The task is to find which of 14 crystals of three elements has a volume per atom of 25.2 Å³, within 0.8 Å³. For this, the volume per atom of one candidate after another is calculated with PET-MAD-S 1.6, using UPET.

Before the search is started, the mean atomic mass is known for every candidate, as shown below.

| candidate | structure | mean atomic mass (u) |
|---|---|---|
| Zn5Te4Se | I-4 | 91.63 |
| GaAlN2 | P-4m2 | 31.18 |
| Si3Ge4Sn | Pm | 61.69 |
| TaNb2P3 | P3m1 | 76.61 |
| Cs2NaBr3 | P-3m1 | 88.09 |
| GaInTe3 | R32 | 113.47 |
| SrAgAs | P6_3/mmc | 90.14 |
| AlCo2Bi | P2_1 | 88.46 |
| Ti2SiGe | C2/m | 49.11 |
| RbCdF3 | cubic perovskite | 50.97 |
| Pt4SiGe3 | Pm | 128.29 |
| TiWN2 | P-6m2 | 64.93 |
| WSiC2 | P-4m2 | 58.99 |
| TiWO4 | Cm | 49.28 |

From earlier results it is known that, for crystals of three elements, the volume per atom is mostly larger when the mean atomic mass is higher. This rule, which is limited to crystals of three elements, is followed here.

The search is started with TiWO4. Its volume per atom comes out as 12.4 Å³. The value is too low. The next candidate is therefore SrAgAs, whose mean atomic mass of 90.14 u is higher, and 24.8 Å³ is found for it. The target, 25.2 Å³, is met within the tolerance, so the search ends with this crystal after two runs.